At which biaxial strain in the (001) plane does the phonon-limited resistivity at 300 K of TiC (rock salt) come to 11.90 μΩ cm, within 0.20 μΩ cm? Runs with r2SCAN in the unnamed code were made to find out. Only the settings -1.2, 0, +1.2 and +2.4 % were available for the runs.

The run at +1.2 % came first and gave 12.91 μΩ cm.

The value was too high. With only one run, the direction was unknown, so a second run followed at +2.4 %, giving 14.57 μΩ cm.

A straight line through the last two runs reached the target at about +0.5 %. The nearest setting available, 0 %, gave 11.82 μΩ cm.

That met the target of 11.90 μΩ cm within the tolerance, so the search stopped.